The aim is to find the share of Sb replaced by Bi that brings the lattice parameter a of InSb (zinc blende) to 6.6216 Å, with a tolerance of 0.0100 Å. Runs were done with PBEsol in VASP 6.6.1. Calculations can be carried out at 0, 25, 50, 75 and 100 % only.

A first calculation was made at 100 %, giving 6.7226 Å. The first run was made at an extreme of the available settings, and its result was too high. Only settings on one side therefore remain, so 75 % was tried next. This gave 6.6707 Å.

The linear estimate based on the last two points is about 51 %. Since 50 % is the nearest setting that can be used, it was run next and yields 6.6202 Å. With this, the tolerance is satisfied and the search was stopped.